The aim is to find, among 15 crystals of space group P4/mmm, one with a mean nearest-neighbour distance of 2.136 Å to within 0.030 Å. Candidates are calculated one after another using SevenNet-0 in SevenNet 0.13.0.

Known values of the mean atomic mass for all candidates appear in the table below.

| candidate | mean atomic mass (u) |
|---|---|
| Ba2NbInO6 | 57.84 |
| Ca2MgAsN | 38.68 |
| MnIr | 123.58 |
| Sr3Zr2HfO9 | 51.19 |
| ZnGa2SiO6 | 32.89 |
| K5I2N | 57.91 |
| Mn2FeSnC | 59.29 |
| Zr2CO | 52.61 |
| Sr2TaRuO6 | 55.33 |
| K2NbSbO6 | 38.89 |
| ScAlN2 | 24.99 |
| Ba3Ti2RuO9 | 50.19 |
| Ti2Ta2NbRu5 | 105.59 |
| MnCoNi6 | 58.25 |
| Ta6PdPt | 173.40 |

Earlier results for crystals of space group P4/mmm show that those with a higher mean atomic mass mostly have a larger mean nearest-neighbour distance, and this guides the choice.

First in line is Ca2MgAsN. Its calculated mean nearest-neighbour distance is 2.447 Å.

Because the last result is too high, ScAlN2 is chosen next for its lower mean atomic mass, 24.99 u. It yields 2.157 Å.

That crystal meets the target of 2.136 Å, and the search stops here.